I wanted to find out which of 12 films with (100) faces had a work function of 3.294 eV, within 0.050 eV. The candidates were calculated one at a time with PBE in VASP 6.6.1. From earlier calculations, the mean nearest-neighbour distance of every candidate was already known. These values are listed below.

```
candidate        crystal structure                     film  mean nearest-neighbour distance (Å)
Al4CuRu(100)                  I422                    6.0 Å                                 2.51
Al2CoNi(100)                I4/mmm                    6.1 Å                                 2.45
PtBi2(100)                  I4/mmm                    5.1 Å                                 2.89
TiCo2MoSi2(100)             Pmn2_1                    5.4 Å                                 2.33
PdPtSiGe(100)               Pmn2_1                    3.6 Å                                 2.44
InAg3(100)                    C2/m                   15.1 Å                                 2.92
RuWO4(100)                    Cmmm                   13.6 Å                                 1.93
CaAg(100)                     Cmcm                    6.2 Å                                 3.01
GeSn(100)                        –  11 Å, Sn at the surface                                 2.76
AlPt2Ge3(100)                    –  12 Å, Al at the surface                                 2.48
Ti3VCN(100)                   Imm2                    8.1 Å                                 2.01
ZrInCuBi(100)               P4/nmm                    6.3 Å                                 2.87
```

Earlier results for films with (100) faces showed that those with a larger mean nearest-neighbour distance mostly had a smaller work function, and this was used to guide the choice of candidates. First, AlPt2Ge3(100) was calculated, giving a work function of 4.291 eV. To bring the value down, a candidate with a larger mean nearest-neighbour distance was needed. The choice was CaAg(100), at 3.01 Å, and its result was 3.269 eV. The result was within the tolerance, so this crystal was the one looked for.